Search among crystals of space group P4/mmm that contain oxygen for a target elastic constant C44

This entry searches 15 crystals of space group P4/mmm that contain oxygen for an elastic constant C44 of 117.58 GPa within 4.00 GPa. Each candidate is calculated in turn with MACE-MPA-0 in MACE 0.3.16.

The following values of formation energy come from earlier calculations on the candidates.

```
candidate	formation energy (eV/atom)
SrCaNb2O6	-2.859
LuScAl2O6	-3.156
TiPbTeO2	-1.288
Ba2GaSbO6	-2.276
LaTi2CuO6	-2.780
Ag6IClO2	-0.210
Ca2ZrTaO6	-3.069
SrZrAl2O6	-3.042
LiTi2BiO6	-2.486
InAuO	-0.030
InSb2BrO4	-1.480
BaSrRu2O6	-1.877
Ca2SnPbO6	-1.911
BaSn2PbO6	-1.916
BaAl2PbO6	-2.305
```

Earlier results for crystals of space group P4/mmm that contain oxygen show that those with a higher formation energy mostly have a lower elastic constant C44. This trend guides the choice of candidates, and it applies only to crystals of space group P4/mmm that contain oxygen.

LiTi2BiO6 comes first and gives 60.98 GPa. The result falls short of the target. Next is LuScAl2O6, whose formation energy is lower at -3.156 eV/atom, and it gives 116.89 GPa. The search stops here, since this crystal meets the target. Total: two runs.